Finding a crystal with the required effective electron mass among crystals that contain magnesium

We seek, among 11 crystals that contain magnesium, one with an effective electron mass of 0.16 mₑ (tolerance 0.02 mₑ). Candidates are calculated one by one with PBEsol in VASP. The crystal structures had previously been relaxed with PBE.

The candidates and their band gaps, as found in earlier calculations, are given in the table.

| candidate | structure | band gap (eV) |
|---|---|---|
| Li6MgO4 | P6_3mc | 4.248 |
| Mg2ZnCd3Se5S | P3m1 | 0.796 |
| MgZr2O5 | Cmcm | 4.272 |
| MgTe | wurtzite | 2.252 |
| Mg2SiGeN4 | Pc | 3.182 |
| MgPbSeS | P3m1 | 1.064 |
| MgZnSe2 | R3m | 1.429 |
| Mg4ZnO5 | I4/mmm | 2.510 |
| MgSiO3 | C2/m | 4.342 |
| Mg4ZnO5 | R-3m | 3.139 |
| Mg3Cd5O8 | Pm | 0.542 |

Earlier results for crystals that contain magnesium show that those with a larger band gap mostly have a larger effective electron mass. This guides the choice.

The first candidate is Mg4ZnO5 (R-3m). Its effective electron mass comes out at 0.35 mₑ. Too high. We therefore take Mg4ZnO5 (I4/mmm), whose band gap is smaller (2.510 eV), and obtain 0.33 mₑ. Since the value exceeds the target, we choose a smaller band gap: MgTe (2.252 eV), which gives 0.17 mₑ. This crystal therefore meets the requirement, which ends the search.